Among 11 crystals of three elements, the crystal with a volume per atom of 14.87 Å³, within 0.30 Å³, was searched for by calculating candidates individually with PBE+U in VASP. For each candidate the mean atomic mass is already available, and the values are listed below.

| candidate | structure | mean atomic mass (u) |
|---|---|---|
| Cr2PtO5 | Cmcm | 47 |
| EuAl9Co2 | P6/mmm | 43 |
| GdAu2Sn4 | Pnma | 147 |
| Na2Fe2F7 | Imm2 | 26 |
| GdCo12Cu | Fm-3c | 66 |
| Eu2Co12P7 | P-6 | 58 |
| SrMn2O5 | C2 | 35 |
| EuZn5Ga | P6_3/mmc | 78 |
| Gd2Al9Rh3 | Cmcm | 62 |
| NiHg2F6 | P4_2/mnm | 64 |
| Mg4V2O7 | Cmce | 24 |

In previous work on crystals of three elements, crystals with a higher mean atomic mass were found for the most part to have a larger volume per atom. This observation informed the order in which candidates were examined.

For the first candidate, SrMn2O5, the calculation gave 11.76 Å³. Since the value was too low, Gd2Al9Rh3 was calculated next, its mean atomic mass of 62 u being higher. The result was 16.98 Å³. A linear estimate based on the two latest results puts the target near a mean atomic mass of 51 u. The nearest remaining candidate is Cr2PtO5, with 47 u, which yielded 12.03 Å³. Joining the last two results by a straight line gives a mean atomic mass of approximately 56 u for the target. The candidate nearest to this, Eu2Co12P7 (58 u), returned 12.28 Å³. On the basis of the results obtained so far and the rule that guided the search, the sought crystal should have a mean atomic mass between 58 u and 62 u. None of the untried candidates falls within this range. The closest value found was that of Gd2Al9Rh3, at 16.98 Å³.